Our task is to find the pressure for which the band gap of GaB3N4 (Imm2) comes to 2.16 eV, allowing a deviation of 0.04 eV. The calculations are done with HSE06@PBE in GPAW. Keep in mind that a different method, r2SCAN+D3(BJ), was used to relax the crystal structures before these calculations were done. The calculations can only be run at the following settings: 0, 2, 4, 6 and 8 GPa.

To start, we try 6 GPa, which gives 2.32 eV.

This is too high, and a single run does not tell us which way to go. So we make a second run, at 4 GPa, which gives 2.49 eV.

Assuming the result changes linearly through the last two runs, the target lies at about 7.9 GPa. Using the nearest possible setting, 8 GPa, we obtain 2.17 eV.

That is close enough to the target of 2.16 eV, and no further runs were needed. In total the search took three runs.